**Linear thermal expansion coefficient at 300 K across crystals that contain hafnium: search for a target value**

Which of 10 crystals that contain hafnium has a linear thermal expansion coefficient at 300 K of 9.99 ×10⁻⁶/K, within 0.20 ×10⁻⁶/K? We calculate the linear thermal expansion coefficient at 300 K for one candidate at a time with PBEsol in VASP. The table below collects the bulk modulus of the candidates from earlier calculations.

<table>
<tr><th>candidate</th><th>structure</th><th>bulk modulus (GPa)</th></tr>
<tr><td>HfSnTe4</td><td>I-4</td><td>15</td></tr>
<tr><td>HfMo2</td><td>cubic Laves</td><td>214</td></tr>
<tr><td>HfTiNi2Sn2</td><td>P-4m2</td><td>138</td></tr>
<tr><td>Hf3Ge</td><td>Pm-3n</td><td>125</td></tr>
<tr><td>Hf3TiN4</td><td>P4/mmm</td><td>287</td></tr>
<tr><td>HfTi3</td><td>Cu3Au type</td><td>112</td></tr>
<tr><td>HfNi</td><td>Cmcm</td><td>165</td></tr>
<tr><td>Zr3HfNi4Sn4</td><td>P-43m</td><td>136</td></tr>
<tr><td>HfTi2N3</td><td>I4/mmm</td><td>286</td></tr>
<tr><td>HfGeTe</td><td>P4/nmm</td><td>106</td></tr>
</table>

Earlier results for crystals that contain hafnium show that those with a higher bulk modulus mostly have a smaller linear thermal expansion coefficient at 300 K. This guides the choice of the next candidate.

First, we calculate Zr3HfNi4Sn4 and obtain 8.02 ×10⁻⁶/K. Since the value is too low, the next choice is HfGeTe, with a lower bulk modulus of 106 GPa. The calculation returns 10.13 ×10⁻⁶/K. With this result, the crystal matches the target, and the search finishes.